### Finding the pressure that gives Li2CN2 (I4/mmm) the wanted volume per atom

I want to know at which pressure the volume per atom of Li2CN2 (I4/mmm) comes to 10.843 Å³, within 0.080 Å³. To find out, I run PBEsol calculations in SIESTA. The settings at which I am able to carry out runs are 0, 3, 6 and 9 GPa.

I begin at 0 GPa, which gives 12.097 Å³.

My result is too high at this point. Since pressure lowers the volume per atom, the next setting should be 6 GPa. It gives 10.853 Å³.

That meets the tolerance, and the search is complete.